Search over biaxial strain in the (001) plane for the band gap of ZnHgPb6Se8 (P2/m)

Looking for the biaxial strain in the (001) plane that gives ZnHgPb6Se8 (P2/m) a band gap of 0.63 eV (within 0.02 eV). Using PBE in GPAW. The available settings are -2.4, -1.2, 0, +1.2 and +2.4 %. Nothing in between can be run.

Started at +2.4 %. Result: 0.79 eV.

The first run used the setting at one end of the range. Its value was too high. Only settings on one side are left, so 0 % is next. It gives 0.75 eV.

Good direction. Not enough. Tried −1.2 %: 0.64 eV.

This is within the tolerance of the target. The search ends.

Run list, oldest first:

| strain (%) | band gap (eV) |
|---|---|
| 2.4 | 0.79 |
| 0 | 0.75 |
| −1.2 | 0.64 |